The question is at which strain along [001] under uniaxial stress the mean nearest-neighbour distance of Zr2SiPbO8 (I-4m2) reaches 1.8891 Å, within 0.0004 Å. Calculations with PBEsol in Quantum ESPRESSO 7.5 answer it. Calculations are available only at 0, +0.8, +1.6 and +2.4 %.

The search starts at 0 %, which gives 1.8804 Å. The value so far is too low. Since stretching a crystal usually moves its atoms apart, the next setting is +1.6 %, which gives 1.8869 Å. By a linear estimate from the last two runs, the target lies at about +2.14 %. The nearest setting, +2.4 %, yields 1.8890 Å. The result meets the target of 1.8891 Å within the tolerance, so the search stops here.